### Which of the crystals that contain bismuth has the wanted effective electron mass: work so far

The question is which of 11 crystals that contain bismuth has an effective electron mass of 0.274 mₑ, within 0.010 mₑ. We calculate the effective electron mass with PBEsol in VASP, one candidate at a time. Below are the values of minimum direct gap for all candidates, as obtained in earlier calculations.

| candidate | structure | minimum direct gap (eV) |
|---|---|---|
| LiBiTe2 | R-3m | 1.0 |
| Sn2Bi2O7 | Fd-3m | 2.9 |
| Al4Bi2O9 | Pbam | 2.7 |
| CsRbTlBiCl6 | F-43m | 1.7 |
| GaBiO3 | R3c | 3.3 |
| ScAl2BiO6 | P-3m1 | 2.4 |
| Rb2KBiF6 | Fm-3m | 4.7 |
| Cs3Bi2Br9 | P-3m1 | 2.4 |
| LuGa2BiO6 | P4/mmm | 2.4 |
| TlBiBr4 | Cmmm | 1.2 |
| NbBiO4 | Cmmm | 1.3 |

Within crystals that contain bismuth, earlier results link a larger minimum direct gap to a larger effective electron mass in most cases. This relation shapes the choice of candidates.

Our first calculation was for Cs3Bi2Br9. Its effective electron mass is 0.364 mₑ. Since the value is too high, we picked CsRbTlBiCl6, which has a smaller minimum direct gap of 1.7 eV. The result is 0.270 mₑ. This crystal meets the target within the tolerance, so no further candidates were needed after two runs.